The aim was to find the strain along [11-20] under uniaxial stress for which the band gap of AlN (wurtzite) equals 4.28 eV to within 0.01 eV. To this end, PBE calculations were run with Quantum ESPRESSO. The crystal structures had been relaxed beforehand with PBEsol. Calculations can be performed only at the following settings: -2.4, -1.6, -0.8 and 0 %.

The starting point was 0 %, for which 4.17 eV was found.
A value below the target was obtained in the first run, which used a setting at one end of the range. The search is therefore continued on the one remaining side, with -0.8 %. The result is 4.22 eV.
The last two results, joined by a straight line, place the target at about -1.76 %. At -1.6 %, the nearest setting available, 4.28 eV was obtained.
This lies within the tolerance, and the search is ended.